The search covers 13 films with (110) faces. Target: an ionisation energy of 6.5 eV, tolerance 0.1 eV. Each candidate is calculated separately with HSE06 in VASP. The geometries used here come from an earlier relaxation with PBEsol. Candidate band gaps from earlier calculations are tabulated below.

```
candidate	crystal structure	film	band gap (eV)
CsI(110)	CsCl type	15.9 Å	4.4
AlAs(110)	zinc blende	12.0 Å	1.7
CdSe(110)	zinc blende	12.9 Å	2.1
CdTe(110)	zinc blende	9.3 Å	2.3
GaSb(110)	zinc blende	10.8 Å	1.1
LiTeH(110)	Pmc2_1	7.4 Å	3.7
Cs2WBr2Cl4(110)	–	7 Å, Br at the surface	0.5
Ti3Sn3Se2S10(110)	–	8 Å, Se at the surface	1.3
GaN(110)	–	8 Å, Ga at the surface	0.2
CsCl(110)	rock salt	12.2 Å	5.4
PbS(110)	rock salt	14.6 Å	0.4
BAs(110)	–	12 Å, As at the surface	0.9
BaTe(110)	rock salt	9.8 Å	2.2
```

Among films with (110) faces, band gap and ionisation energy mostly rise together in earlier results: a larger band gap goes with a higher ionisation energy. The search uses this. First run: AlAs(110), giving 5.8 eV. Since the value falls short of the target, LiTeH(110) is chosen next for its larger band gap of 3.7 eV. Result: 5.7 eV. The value for LiTeH(110) is further from the target than before, which the rule of thumb does not predict. Other factors besides the band gap apply, and the search proceeds. To raise the value, a crystal with a larger band gap is taken: CsCl(110), at 5.4 eV. Its result is 6.4 eV. This crystal is the one sought. The search is complete.